We want to find the biaxial strain in the (001) plane at which Ba2ZrSnO6 (P4/mmm) has a minimum direct gap of 2.486 eV, within 0.006 eV. The runs are done with PW91, using PySCF 2.15.1. For the structures themselves we relied on a previous relaxation with PBEsol. The calculations are limited to a fixed set of settings, namely -0.5, 0, +0.5 and +1 %, and no values in between are available.

The first run, at +0.5 %, gives 2.447 eV.

That is too low, and from one run we cannot tell which way to go. So we try -0.5 % as well, which gives 2.525 eV.

The straight line through the two most recent results crosses the target close to 0.00 %. So we run at 0 %, the nearest setting, and get 2.487 eV.

This result is within the tolerance, so the search is finished.